## Solution sheet: share of N replaced by As and the density of InN (zinc blende)

For InN (zinc blende), the density should be 5.54 g/cm³, within 0.07 g/cm³. Which share of N replaced by As gives this? PET-MAD-S 1.6 calculations in UPET are used to find out. Runs are possible only at 0, 25, 50, 75 and 100 %.

First run: 25 %. Result: 6.53 g/cm³. Too high, and one run gives no direction. A second run follows at 50 %. It gives 6.21 g/cm³. The last step helped, but more is needed. So the next run is at 75 %. It gives 5.90 g/cm³. Right direction, not far enough. We continue to 100 % and get 5.54 g/cm³. The value lies within the tolerance, so we stop.